The search asks which of 9 crystals that contain arsenic has an elastic constant C33 of 90 GPa, within 2 GPa. The elastic constant C33 is calculated with PBE in VASP 6.6.1, one candidate at a time.

The following table lists the candidates together with their volume per atom, which earlier calculations had already provided.

| candidate | structure | volume per atom (Å³) |
|---|---|---|
| Ga2AsP | P-4m2 | 22.23 |
| Al3AsP2 | P3m1 | 21.72 |
| Al2GaSb2As | P3m1 | 27.87 |
| AlGaSbAs | P3m1 | 26.84 |
| BaCd2As2 | P-3m1 | 28.45 |
| CaMg2As2 | P-3m1 | 23.72 |
| Ga3SbAs2 | P3m1 | 25.84 |
| Ga2AsN | P-4m2 | 17.13 |
| Al5AsP4 | I-4 | 21.36 |

For crystals that contain arsenic, earlier results show that the volume per atom and the elastic constant C33 mostly move in opposite directions, with a larger volume per atom usually meaning a lower elastic constant C33. This pattern guided which candidates were tried.

The search starts with Ga2AsN, whose elastic constant C33 comes out at 133 GPa. The result is too high. A crystal with a larger volume per atom is chosen next, namely CaMg2As2, with 23.72 Å³, and the calculation gives 86 GPa. According to a linear estimate based on the last two results, a volume per atom of about 23.16 Å³ should meet the target. Of the remaining candidates, Ga2AsP lies closest at 22.23 Å³, and the calculation returns 112 GPa. The search ended after three runs without a match. Taken together, the results so far and the rule that guided the search point to a crystal with a volume per atom between 22.23 Å³ and 23.72 Å³, but none of the untried candidates falls in that range. The closest result was that of CaMg2As2, at 86 GPa.